## Finding the strain along [001] under uniaxial stress that gives Th3B2C3 (P2/m) its wanted mean nearest-neighbour distance

Which strain along [001] under uniaxial stress gives Th3B2C3 (P2/m) a mean nearest-neighbour distance of 2.0376 Å, within 0.0010 Å, is the question here, and calculations with PET-MAD-S 1.6 in UPET 0.3.1 settle it. Runs are available at -2, -1, 0, +1 and +2 % and at no other settings.

Starting at 0 %, we find 2.0444 Å. The value so far is too high. Since stretching a crystal usually moves its atoms apart, the search moves to -2 %, which gives 2.0319 Å. The linear estimate from the last two runs points to about -1.1 %. We run the nearest available setting, -1 %, and obtain 2.0383 Å. This is within the tolerance of the target value, so the search ends.